## A target lattice parameter c for MgZnSe2 (P6_3mc): search over the pressure

For MgZnSe2 (P6_3mc), a lattice parameter c of 13.296 Å is wanted, within 0.020 Å. The pressure that gives it is found from LDA calculations in VASP 6.6.1. Available settings: 0, 2, 4 and 8 GPa. No other settings can be run.

At 4 GPa, a first value of 13.050 Å is obtained. 0 GPa is chosen next. The reason is that the current value is too low and pressure usually shortens the lattice parameters. The run at 0 GPa gives 13.289 Å. This lies within the tolerance of the target. The search is finished after two runs.